Finding the right electronic permittivity among crystals that contain aluminium

Which of 13 crystals that contain aluminium had an electronic permittivity of 8.31, within 0.20? The electronic permittivity was calculated for one candidate at a time with PBE in VASP. For each candidate, the band gap was known from previous calculations. These values are collected in the following table.

```
candidate	band gap (eV)
AlGaO3 (R3c)	3.62
LaYAl2O6 (R32)	4.55
AlN (NiAs type)	4.73
AlInP2 (P-4m2)	1.57
Cs2Al2S3O (R-3m)	2.32
ScAlGaN3 (Imm2)	1.64
Y2AlInN4 (I-4m2)	1.63
TaAlO4 (Cmmm)	1.86
Al5AsP4 (I-4)	1.58
ScAlO3 (R-3)	4.36
LiAlO2 (P3m1)	2.00
MgZnAl4O8 (F-43m)	4.31
Al2Ga3AsP4 (Imm2)	1.41
```

The choice of candidates drew on a pattern seen earlier in crystals that contain aluminium: where the band gap was larger, the electronic permittivity was mostly lower.

The calculation for Cs2Al2S3O, the first candidate, gave 3.71.

The value was too low, pointing to a smaller band gap. The next candidate, Al2Ga3AsP4 with 1.41 eV, gave 10.04.

Fitting a straight line to the two latest results gave a band gap of about 1.66 eV. The nearest remaining candidate, ScAlGaN3 with 1.64 eV, yielded 8.03.

The last two points, on a straight line, placed the target at a band gap of about 1.61 eV. Among those left, Y2AlInN4 with 1.63 eV came closest. Its result was 8.47.

With that result, the search had found its crystal after four runs.